Here we look for a strain along [100] under uniaxial stress that brings the band gap of WMo3O12 (Pm) to 3.16 eV. The tolerance is 0.03 eV. The runs use HSE06@PBE in GPAW. The geometry of each crystal was relaxed earlier, using rVV10. Only a fixed set of settings can be run: -1.5, -0.75, 0, +0.75 and +1.5 %.

First run: at 0 %, we get 3.01 eV. That is too low. One run does not tell us which way to go, so we try a second setting, -0.75 %. It gives 2.85 eV. A straight line through the last two points meets the target at roughly +0.70 %. So we try +0.75 % next. The result is 3.17 eV. Target met: +0.75 % gives 3.17 eV. In total we made three runs.